Control of the lattice parameter a of CrAgSeS (R3m) through the pressure

The question here is at which pressure the lattice parameter a of CrAgSeS (R3m) reaches 3.68 Å, within 0.01 Å. I answered it with MACE-MPA-0 calculations in MACE 0.3.16. Only a fixed set of settings could be run, namely 0, 1.5, 3 and 6 GPa.

At 1.5 GPa, the first calculation yielded 3.64 Å.

It is known that pressure usually shortens the lattice parameters. Because the current value was too low, this pointed to 0 GPa as the next setting, and the run there gave 3.68 Å.

I reached the target after two runs: 0 GPa gives 3.68 Å.